## Screening crystals of space group P4/mmm for a chosen formation energy

This search covers 12 crystals of space group P4/mmm. The target is a formation energy of -1.66 eV/atom, within 0.07 eV/atom, and each candidate gets its own MACE-MPA-0 run in MACE 0.3.16. For each candidate, the mean nearest-neighbour distance is known from earlier calculations:

| candidate | mean nearest-neighbour distance (Å) |
|---|---|
| Sr2GePbO6 | 2.1265 |
| Sr2NbBiS6 | 2.7082 |
| CsNdTi2O6 | 2.1397 |
| HfCrC2 | 2.1974 |
| K3Ta2NbSe9 | 2.7647 |
| SnPb3TeS3 | 3.0062 |
| HfTiC2 | 2.2565 |
| BaSrH4 | 2.6032 |
| Hf2MnNi | 2.7271 |
| AgPd2Sn | 2.8416 |
| Si3GeO8 | 1.9907 |
| Cd7Sb | 3.1804 |

In crystals of space group P4/mmm, a higher formation energy mostly goes with a larger mean nearest-neighbour distance, according to earlier results. This guides the search.

The first candidate is Cd7Sb. Its formation energy comes out as 0.04 eV/atom.

The value is above the target. We move to a smaller mean nearest-neighbour distance and try HfTiC2 (2.2565 Å), which gives -0.89 eV/atom.

This is too high, so we pick a crystal with a smaller mean nearest-neighbour distance: Si3GeO8, at 1.9907 Å. It gives -1.66 eV/atom.

The result meets the target of -1.66 eV/atom, so this is our crystal.